**Matching a target maximum zone-centre phonon frequency without LO shift within a set of crystals of space group F222 that contain silicon**

The aim of this numerical experiment is to find, among 8 crystals of space group F222 that contain silicon, one whose maximum zone-centre phonon frequency without LO shift is 448.4 cm⁻¹ within 4.0 cm⁻¹. The maximum zone-centre phonon frequency without LO shift is calculated with SevenNet-l3i5 in SevenNet, one candidate at a time.

Earlier calculations provide the mean nearest-neighbour distance for every candidate, and these values are collected in the table below.

| candidate | mean nearest-neighbour distance (Å) |
|---|---|
| TiWSi2Ge2 | 2.58 |
| MoSiGe | 2.57 |
| TiPdSi | 2.65 |
| TiPtSi | 2.64 |
| HfTiSi4 | 2.61 |
| TiNbSi4 | 2.57 |
| TiVSi4 | 2.51 |
| TiTaSi2Ge2 | 2.61 |

Earlier results for crystals of space group F222 that contain silicon show that those with a larger mean nearest-neighbour distance mostly have a lower maximum zone-centre phonon frequency without LO shift, and this guides the choice of the next candidate.

For TiNbSi4, with which the search opens, the result is 432.8 cm⁻¹.

To raise the value toward the target, a crystal with a smaller mean nearest-neighbour distance is chosen next: TiVSi4, at 2.51 Å, which gives 446.6 cm⁻¹.

This lies within the tolerance around the target of 448.4 cm⁻¹, so this crystal is the one sought, found after two runs.